## ZrHf2Ti3N6 (Cm): finding the biaxial strain in the (001) plane that gives the wanted density

For ZrHf2Ti3N6 (Cm), which biaxial strain in the (001) plane gives a density of 8.692 g/cm³? A result within 0.020 g/cm³ counts. We find out with MACE-MPA-0 in MACE. The calculations can be done at -2, -1, 0, +1 and +2 %. No other settings are available.

Our first setting is 0 %. It gives 8.589 g/cm³.

With the value too low, we look to what we know: stretching a crystal usually lowers its density. This points to -2 %, which gives 8.791 g/cm³.

Using a straight line through the last two runs, we expect the target near -1.0 %. The closest setting is -1 %, and it gives 8.691 g/cm³.

Target met: -1 % gives 8.691 g/cm³. In total we made three runs.